Search for a target work function among films that contain silver

Which of 13 films that contain silver has a work function of 4.661 eV, within 0.060 eV? Candidates are calculated one at a time with PBE in VASP.

Values of the mean nearest-neighbour distance from earlier calculations are available for the candidates and are summarised below.

```
candidate,crystal structure,film,mean nearest-neighbour distance (Å)
Co3Ag(111),Cu3Au type,4.3 Å,2.415
Ag2Te(001),P2_1/c,3.9 Å,2.717
AlAg(11-20),–,"9 Å, Al at the surface",2.710
SrAg2(110),Imma,6.2 Å,2.956
NiAgSn2(10-10),P-3m1,3.6 Å,2.614
NiAg2Pd(110),Pmmm,6.9 Å,2.655
ScAg2(001),I4/mmm,13.5 Å,2.936
CaAg(010),Cmcm,22.8 Å,3.031
Cu2AgSn(010),P2_1/m,6.7 Å,2.686
Li2ZnAg3(10-10),–,"8 Å, Zn at the surface",2.729
Na2AgSn(10-10),P6_3/mmc,8.4 Å,3.003
TaCo2Ag(110),Heusler,8.5 Å,2.496
Cu5Ag2(0001),–,"15 Å, Ag at the surface",2.563
```

For films that contain silver, earlier results indicate that the work function is mostly smaller when the mean nearest-neighbour distance is larger. This rule guided the next choice. For the first candidate, Co3Ag(111), the result is 4.828 eV. The result is too high, so a crystal with a larger mean nearest-neighbour distance is chosen next: Cu5Ag2(0001), with 2.563 Å. It gives 4.585 eV. From the last two results, a linear estimate gives roughly 2.517 Å for the mean nearest-neighbour distance. The candidate left that comes nearest is TaCo2Ag(110) (2.496 Å). It gives 4.651 eV. The result matches the target of 4.661 eV, so this is the crystal sought. The search took three runs.